The question is which biaxial strain in the (001) plane gives TaMo5N6 (C2/m) a density of 9.87 g/cm³, within 0.02 g/cm³. It is answered by calculations with MACE-MPA-0, carried out in MACE 0.3.16. Calculations are available only at the following settings: 0, +1, +2 and +3 %.

The search begins at +1 %, which gives 10.01 g/cm³. Because stretching a crystal usually lowers its density, a value that is too high points the search towards +2 %, where the result is 9.88 g/cm³. That is close enough to 9.87 g/cm³, and no further runs are made. In total two runs were needed.